**The pressure at which CsFeSb (P4/nmm) attains a prescribed density**

We determine the pressure for which the density of CsFeSb (P4/nmm) comes to 6.76 g/cm³, within 0.10 g/cm³, by a sequence of calculations with PBEsol in VASP 6.6.1. At settings other than 0, 2, 4 and 8 GPa, no runs could be done.

At 8 GPa, the first calculation yields 7.27 g/cm³. It is known that pressure raises the density. With the current value too high, the search therefore moves to 4 GPa, where the result is 6.74 g/cm³. Since this value satisfies the tolerance, the search terminates after two runs.